Selecting one of the crystals that contain tin by its maximum zone-centre phonon frequency without LO shift

Goal: among 12 crystals that contain tin, find one with a maximum zone-centre phonon frequency without LO shift of 814.2 cm⁻¹ within 30.0 cm⁻¹. The maximum zone-centre phonon frequency without LO shift is computed with MACE-MPA-0 in MACE for one candidate after another.

From earlier calculations I already have the volume per atom of every candidate. They are listed here.

| candidate | volume per atom (Å³) |
|---|---|
| PtSnPbC (P3m1) | 21.515 |
| Ge4SnS5 (I4/mmm) | 21.636 |
| AgSn (WC type) | 22.661 |
| MgSnPbSe3 (P3m1) | 26.346 |
| CrSn2 (P6_422) | 21.963 |
| Si6GeSnC6 (R3m) | 12.420 |
| Na2SnSbCO7 (P2_1/m) | 15.533 |
| NbSnPb2S6 (P4/mmm) | 24.209 |
| TiSnPb2O6 (R3m) | 13.528 |
| InAu2Sn (F-43m) | 22.043 |
| Cu3Pd3Sn2 (P-6m2) | 15.646 |
| Ba4CaSn5O15 (P4/mmm) | 14.403 |

Earlier results for crystals that contain tin show that those with a larger volume per atom mostly have a lower maximum zone-centre phonon frequency without LO shift. This relation guides the choice among the candidates.

Starting with TiSnPb2O6, I obtain a maximum zone-centre phonon frequency without LO shift of 720.4 cm⁻¹. The value lies below the target, which points to a smaller volume per atom. The next candidate is Si6GeSnC6, with 12.420 Å³, and it yields 812.6 cm⁻¹. This is the crystal I was looking for, so the search ends here.